At which pressure does the mean nearest-neighbour distance of K2TiMoO6 (P4/mmm) come to 2.0279 Å, within 0.0030 Å? The following runs with r2SCAN in VASP settle this. Runs are limited to 0, 5, 10, 15 and 20 GPa, and no other setting can be chosen.

At 0 GPa, the first calculation gives 2.0822 Å.

The current value is too high. Since pressure usually brings the atoms closer together, the next setting has to lie on the side that corrects this, which is 5 GPa. It gives 2.0666 Å.

Still short of the target after a step in the right direction, we go on to 15 GPa. The result is 2.0400 Å.

A straight line through the last two runs reaches the target at about 19.5 GPa. The nearest setting available is 20 GPa, which gives 2.0284 Å.

That is close enough to 2.0279 Å to fall within the tolerance, and the search stops after four runs.